# Finding the right thickness of a film with (0001) faces for a chosen surface energy in VSi2 (P6_422)

Calculations with PBE, run in the unnamed code, are used here to find the thickness of a film with (0001) faces that brings the surface energy of VSi2 (P6_422) to 2.146 J/m² within 0.002 J/m². The search is confined to 4.2, 6.4, 8.5 and 10.6 Å, as these are the only settings at which runs can be made.

At 8.5 Å, the starting point, the result is 2.151 J/m².

That is too high, and one run does not show which way to go, so a second run is made at 6.4 Å. It gives 2.146 J/m². That is within the tolerance, so the search ends after two runs.